For Ga3InB4O12 (R32), which biaxial strain in the (0001) plane brings the density to 4.866 g/cm³, within 0.009 g/cm³? We calculate it with PBE, using VASP. Any run has to use one of -2.4, -1.6, -0.8 and 0 %. Settings in between are not available.

The first run, at 0 %, gives 4.750 g/cm³. The value so far is too low. Since stretching a crystal usually lowers its density, the next setting to try is -0.8 %, and it gives 4.797 g/cm³.

Drawing a line through the last two points puts the target near -1.97 %. We take -1.6 %, the closest option, and get 4.843 g/cm³. That step went the right way but not far enough, so we go on to -2.4 %. It gives 4.890 g/cm³. So the search ends without a match. -2.4 % and -1.6 % are adjacent settings that bracket 4.866 g/cm³, but neither is close enough. Of the two, -1.6 % is closer, giving 4.843 g/cm³. A linear estimate puts the crossing at about -1.99 %.